Finding the thickness of a hydrogen-capped film with (10-10) faces that gives Si (P6_3/mmc) the right band gap

Calculations with PBEsol in GPAW are used to track down the thickness of a hydrogen-capped film with (10-10) faces at which the band gap of Si (P6_3/mmc) comes to 0.498 eV, allowing a margin of 0.020 eV. Runs are available at 6.6, 10, 13.3 and 16.6 Å and at no other settings.

A first calculation at 10 Å yields 0.703 eV. The result lies above the target. To find out which way to go, a second run is made at 6.6 Å, and it gives 0.960 eV. Going that way made things worse, so the search switches sides and lands at 13.3 Å, with a result of 0.572 eV. The direction was right and the distance too short. Going on to 16.6 Å gives 0.495 eV. With that, the target of 0.498 eV is met within the tolerance, and four runs turned out to be enough.

Taken together, the calculations described so far appear in the following table in the order in which they were run.

| thickness (Å) | band gap (eV) |
|---|---|
| 10 | 0.703 |
| 6.6 | 0.960 |
| 13.3 | 0.572 |
| 16.6 | 0.495 |